The task is to identify which of 12 crystals of space group I4_1/amd reaches a formation energy of -1.2205 eV/atom within 0.1000 eV/atom. Calculations with MACE-MPA-0 in MACE 0.3.16 treat one candidate at a time.

Earlier calculations provide the mean nearest-neighbour distance for all candidates. These values are collected below.

```
candidate,mean nearest-neighbour distance (Å)
NaBiS2,2.8292
SrCu2O2,1.9776
YPO4,1.6876
HfGeO4,1.8215
SrAg2O2,2.1815
ScAlN2,2.0437
ZnCdO2,2.1123
CoRuSi4,2.3545
LiLuO2,2.1991
BaCu2O2,2.0140
Al2CoRu,2.5128
Sc2O,2.2271
```

Earlier results for crystals of space group I4_1/amd show that those with a larger mean nearest-neighbour distance mostly have a higher formation energy. This guides the choice of candidates.

For NaBiS2, the first candidate, the calculation gives -0.7387 eV/atom.

This result is too high, so the next candidate has a smaller mean nearest-neighbour distance: Al2CoRu, with 2.5128 Å. It gives -0.6349 eV/atom.

With Al2CoRu, the result moved away from the target. The mean nearest-neighbour distance is therefore not all that counts, and further candidates are needed. Because the result is too high, CoRuSi4 is calculated next. Its mean nearest-neighbour distance of 2.3545 Å is smaller, and it yields -0.3711 eV/atom.

The calculation for CoRuSi4 did not bring the result closer to the target, which shows that factors other than the mean nearest-neighbour distance play a part. The search goes on. To bring the value down, the next candidate is ZnCdO2, with a smaller mean nearest-neighbour distance of 2.1123 Å. Its result is -1.2567 eV/atom.

This crystal matches the target -1.2205 eV/atom, so the search stops here after four runs.